At which biaxial strain in the (001) plane does the volume per atom of Ta3V (P2/m) come to 16.68 Å³, within 0.01 Å³? We find out with PET-OMAD-S in UPET. We can run the calculation only at -1.6, -0.8, 0, +0.8 and +1.6 %.

We start at 0 %. The result is 16.61 Å³. Physics points the way here: stretching a crystal usually gives it more volume. With the value too low, we pick +1.6 %. The result is 16.75 Å³. We draw a straight line through the last two results. It hits the target near +0.80 %. We run at +0.8 %, the closest setting, and get 16.68 Å³. This lies within the tolerance of the target, so the search ends.